This search seeks the share of Zn replaced by Hg for which ZnS (wurtzite) has a band gap of 1.05 eV, with a tolerance of 0.20 eV. Each run is an HSE06 calculation performed in VASP. The calculations were performed on structures that had been relaxed with r2SCAN beforehand. Within this study, a crystal can be evaluated at 0, 25, 50, 75 and 100 % only.

At 50 %, the initial calculation yields 1.63 eV. This is above the target, and a single run does not show in which direction to move. A second run is therefore made at 0 %, giving 3.46 eV. Drawing a straight line through the two most recent points, one expects the target at roughly 66 %. The run at 75 %, the nearest available setting, gives 1.06 eV. The target of 1.05 eV is thereby met within the tolerance, and the search stops here.